**TaNbAs2 (Imm2): biaxial strain in the (001) plane required for a target volume per atom**

The aim is the biaxial strain in the (001) plane that brings the volume per atom of TaNbAs2 (Imm2) to 17.330 Å³, within 0.040 Å³. Calculations with HSE06 in VASP answer this. Calculations are available only at -2.4, -1.2, 0, +1.2 and +2.4 %.

We start at 0 %, which gives 17.136 Å³. As stretching a crystal usually gives it more volume and the result so far is too low, the search moves to +1.2 %, giving 17.346 Å³. This is within tolerance of the target, and the search ends. Interpolation between the runs places exactly 17.330 Å³ at about +1.11 %.